This search covers 10 crystals that contain cobalt. The goal is a formation energy of -0.58 eV/atom, within 0.02 eV/atom. Each candidate is calculated in turn with PBEsol in Quantum ESPRESSO. Previously calculated values of the mean nearest-neighbour distance are shown below. Each row is one candidate.

| candidate | mean nearest-neighbour distance (Å) |
|---|---|
| CoNi3Si2Ge2 (Pm) | 2.29 |
| TiAlCoCu (Pmm2) | 2.40 |
| CoNiO2 (R-3m) | 1.82 |
| TiCo2Mo (Cmmm) | 2.57 |
| ScCo3B2 (P6/mmm) | 2.15 |
| CoNiSi2 (P4/mmm) | 2.39 |
| Mn2CoNiSb2 (R3m) | 2.49 |
| FeCo2Pd (P-6m2) | 2.49 |
| Co3Ru2Si10 (R-3m) | 2.32 |
| CaCo2As2 (I4/mmm) | 2.46 |

For crystals that contain cobalt, earlier data link mean nearest-neighbour distance and formation energy. A larger mean nearest-neighbour distance mostly comes with a higher formation energy. The search follows this link.

First, CoNi3Si2Ge2 is calculated. It gives -0.47 eV/atom. The last result is too high. A smaller mean nearest-neighbour distance should help, so ScCo3B2 (2.15 Å) is calculated. It gives -0.59 eV/atom. This crystal meets the target. No further candidates were checked.